Screening of crystals of three elements for a wanted effective hole mass

Calculations with rVV10 in the unnamed code are made for one candidate at a time, to find which of 11 crystals of three elements has an effective hole mass of 1.492 mₑ within 0.040 mₑ. Earlier calculations give the following values of the band gap for the candidates.

| candidate | structure | band gap (eV) |
|---|---|---|
| H11C16N3 | P-1 | 1.70 |
| ThCaBr6 | Pmma | 2.09 |
| Nb2Sn3S10 | C2/m | 0.39 |
| BiSbS3 | C2/m | 0.60 |
| AlBP2 | Amm2 | 0.75 |
| Sc4Te5Se | Cm | 0.41 |
| Pb2SO | Pmc2_1 | 0.78 |
| PtSnS4 | P2/m | 0.72 |
| MoTeSe | P6_3mc | 0.63 |
| GeSnO2 | P4mm | 0.94 |
| BePbS2 | P-6m2 | 1.01 |

Earlier results for crystals of three elements show that a larger band gap mostly goes with a larger effective hole mass. This is used to guide the choice.

For MoTeSe, taken first, the effective hole mass is found to be 1.135 mₑ.

The result falls short of the target, and a candidate with a larger band gap is therefore chosen, namely GeSnO2 (0.94 eV). It yields 1.121 mₑ.

With GeSnO2, the search moves away from the target despite the rule of thumb, indicating that the band gap is not all that counts. Further candidates are considered. As the value is too low, BePbS2 is calculated next, its band gap being larger at 1.01 eV. The result is 1.488 mₑ.

With this result, the search is concluded. This crystal meets the target.